The target is a maximum zone-centre phonon frequency without LO shift of 339 cm⁻¹, within 10 cm⁻¹, among 12 crystals that contain palladium. The maximum zone-centre phonon frequency without LO shift is obtained for one candidate at a time from PET-OMat-S calculations in UPET.

The known mean atomic masses of the candidates are listed in the table below.

```json
[
  {"candidate": "Mn2Ni3Pd3 (P4mm)", "mean atomic mass (u)": 76},
  {"candidate": "MnFe2Pd3 (P4/mmm)", "mean atomic mass (u)": 81},
  {"candidate": "CoPd3Si8 (Cmmm)", "mean atomic mass (u)": 50},
  {"candidate": "CoPdSiGe (Pmm2)", "mean atomic mass (u)": 67},
  {"candidate": "CoAgPdPt (Pmmm)", "mean atomic mass (u)": 117},
  {"candidate": "InAu3Pd (P3m1)", "mean atomic mass (u)": 162},
  {"candidate": "La2PdSi6 (Amm2)", "mean atomic mass (u)": 61},
  {"candidate": "PdPtSi2 (Pmc2_1)", "mean atomic mass (u)": 89},
  {"candidate": "AgPd3Sn (R3m)", "mean atomic mass (u)": 109},
  {"candidate": "Ni2PdPt (R-3m)", "mean atomic mass (u)": 105},
  {"candidate": "Sr2PdTeO6 (I4/m)", "mean atomic mass (u)": 51},
  {"candidate": "InAu2PdSn (P3m1)", "mean atomic mass (u)": 147}
]
```

Earlier results for crystals that contain palladium show that those with a higher mean atomic mass mostly have a lower maximum zone-centre phonon frequency without LO shift. This guides the choice of candidates.

Starting with Mn2Ni3Pd3, the calculation gives a maximum zone-centre phonon frequency without LO shift of 254 cm⁻¹. The result lies below the target. Moving to a lower mean atomic mass, the next candidate is Sr2PdTeO6, at 51 u, and it gives 627 cm⁻¹. A straight line through the last two results puts the target at a mean atomic mass of about 70 u. CoPdSiGe comes nearest among those left, at 67 u. It gives 345 cm⁻¹. This crystal is the one looked for, and no further candidates need to be examined.